# Adjusting biaxial strain in the (100) plane to reach a chosen density in HfPtSe4 (P2/m)

Question: at which biaxial strain in the (100) plane does the density of HfPtSe4 (P2/m) reach 8.29 g/cm³, within 0.03 g/cm³? Calculations with PBE+D3(BJ) in VASP 6.6.1 are used to find out. The available settings are -3, -1.5, 0, +1.5 and +3 %, and no others can be run.

First run at 0 %: 8.52 g/cm³. So far the value is too high. Known from physics: stretching a crystal usually lowers its density. Next run uses +1.5 % and gives 8.39 g/cm³.

The last two runs, joined by a straight line, put the target near +2.7 %. Next is +3 %, the nearest available, with 8.28 g/cm³. Close enough to 8.29 g/cm³. Stopped after three runs.